For 13 crystals that contain indium, the question is which one has a band gap of 0.714 eV, give or take 0.070 eV. The band gap of each candidate is calculated in turn with LDA in ABINIT. These calculations start from structures that had already been relaxed with PBEsol. Known values of mean atomic mass for all candidates are listed here.

```
candidate	structure	mean atomic mass (u)
Sc3InB	Pm-3m	52.1
AlIn3N4	P-43m	53.4
GaInO2	R-3m	54.1
KInSn	half-Heusler	90.9
In4SbAs3	P3m1	100.7
Ga2InSbAs2	I-4m2	87.6
AlInP2	P-4m2	50.9
NaInSi2O6	C2/c	29.0
RbInTe2	I4/mcm	113.9
LiIn2Pd	Heusler	85.8
ScAl2InN4	P3m1	33.7
InAlN2	P3m1	42.5
ScZnInO4	R3m	41.3
```

Guided by earlier results for crystals that contain indium, the search assumes that a higher mean atomic mass mostly means a smaller band gap.

1. Starting with Ga2InSbAs2, the calculation gives 0.000 eV.
2. Since the value is below the target, a candidate with a lower mean atomic mass is chosen: AlIn3N4, at 53.4 u. Its result is 0.559 eV.
3. A straight line through the last two results puts the target at a mean atomic mass of about 43.9 u. Of the remaining candidates, InAlN2 comes nearest (42.5 u), and it gives 0.723 eV.

Here the search is complete. This is the crystal that matches 0.714 eV.